# Screening crystals of space group P-6m2 for a prescribed maximum atomic spin moment

A crystal with a maximum atomic spin moment of 0.364 μB, within 0.080 μB, is sought among 10 crystals of space group P-6m2. One candidate at a time is calculated with PBEsol in SIESTA. Earlier calculations provide the mean nearest-neighbour distance for every candidate. The following table collects these values.

```
candidate  mean nearest-neighbour distance (Å)
V2TeSe                                   2.658
Cs2TiPCl                                 2.986
Mn4HgPb                                  2.606
ZrCrN2                                   2.111
Co3Mo                                    2.470
CoBC                                     1.838
ZrTiN2                                   2.181
Co3Cu                                    2.430
Co6WMo                                   2.467
Ca3VAs2C                                 2.566
```

Among crystals of space group P-6m2, a larger mean nearest-neighbour distance mostly goes with a larger maximum atomic spin moment. This is known from earlier results. We use it to choose the next candidate.

The first candidate is Co3Mo, with a maximum atomic spin moment of 1.607 μB.

Since the value is too high, ZrTiN2 is taken next for its smaller mean nearest-neighbour distance of 2.181 Å. The result is 0.366 μB.

This crystal is the one that was sought. Its value matches the target of 0.364 μB within the tolerance.